## Matching a set mean nearest-neighbour distance for AlAs (wurtzite) by varying the thickness of a film with (10-10) faces

To find the thickness of a film with (10-10) faces giving AlAs (wurtzite) a mean nearest-neighbour distance of 2.4236 Å (tolerance 0.0010 Å), a series of PBEsol calculations was carried out in VASP 6.6.1. Runs can be carried out at 6.9, 10.4, 13.9 and 17.4 Å, and nowhere in between.

Starting at 6.9 Å, the result is 2.4096 Å. With the first result too low at an end of the range, only one side of the settings was left to try. Setting 10.4 Å came next and yielded 2.4237 Å. As this is within the tolerance around the target, the search ends.